Which of 11 crystals of space group Cm has a Young's modulus of 32.3 GPa, within 5.0 GPa? We calculate the Young's modulus for one candidate at a time, with SevenNet-0 in SevenNet 0.13.0. Earlier calculations supply one number per candidate: its mean nearest-neighbour distance. The table gives these numbers.

| candidate | mean nearest-neighbour distance (Å) |
|---|---|
| TiSiN2O | 1.7330 |
| CoNi2IrSi8 | 2.3208 |
| Be4SiGe3As4P4 | 2.2388 |
| Mg6Te3SeS2 | 2.5796 |
| K4AgAuBiSb | 3.1748 |
| ZnIn4SiN6 | 1.9670 |
| HfSiN2O | 1.7722 |
| Zn2Al3GaO8 | 1.9174 |
| MgZn4CdO6 | 2.0142 |
| ZrSiN2O | 1.7837 |
| NbSiC2 | 1.9416 |

Earlier results give a useful hint, at least for crystals of space group Cm. The mean nearest-neighbour distances and Young's moduli mostly move in opposite directions. So a candidate with a larger mean nearest-neighbour distance likely has a lower Young's modulus.

The first candidate is Be4SiGe3As4P4. Its Young's modulus comes out at 62.2 GPa. That is too high. So the next crystal should have a larger mean nearest-neighbour distance. We pick CoNi2IrSi8, with 2.3208 Å. It gives 33.9 GPa. This is the crystal the search was looking for.